Which of 15 crystals that contain nitrogen has a shear modulus of 132 GPa, within 4 GPa? To answer this, PET-MAD-S 1.6 calculations are run in UPET on one candidate after another.

Earlier calculations provide the formation energy of each candidate, and the table below summarises them.

| candidate | structure | formation energy (eV/atom) |
|---|---|---|
| Ti4BN3 | Pm-3m | -1.671 |
| Si2Ge3SnN8 | C2 | -0.403 |
| CaCuN | P6_3/mmc | -0.334 |
| Ga3In2AsN4 | P1 | -0.287 |
| YScAlInN4 | Pm | -1.278 |
| Sc3AlGa2N6 | C2/m | -1.382 |
| HfTiN2 | P4/mmm | -1.930 |
| InAlN2 | R-3m | -0.568 |
| TiWCN | R3m | -0.770 |
| Al5P4N | Imm2 | -0.766 |
| Y2Sc4AlGaN8 | P1 | -1.719 |
| Sc2GaN3 | P3m1 | -1.470 |
| AlGaBiN | Pmm2 | -0.127 |
| In3AsPN | P3m1 | -0.108 |
| KBeN | Cmce | -0.669 |

Earlier results for crystals that contain nitrogen indicate that a higher formation energy mostly goes together with a lower shear modulus. The choice of candidates was based on this.

For Ti4BN3, the first candidate, the shear modulus is 175 GPa. Since the result lies above the target, the next candidate should have a higher formation energy. This is YScAlInN4, with -1.278 eV/atom, and its calculation gives 112 GPa. The last two results define a straight line that reaches the target at a formation energy of about -1.403 eV/atom. Of the candidates not yet calculated, Sc3AlGa2N6 (-1.382 eV/atom) is closest, and its result is 132 GPa. Since this lies within the tolerance, the crystal in question is the one sought, and the search stops after three runs.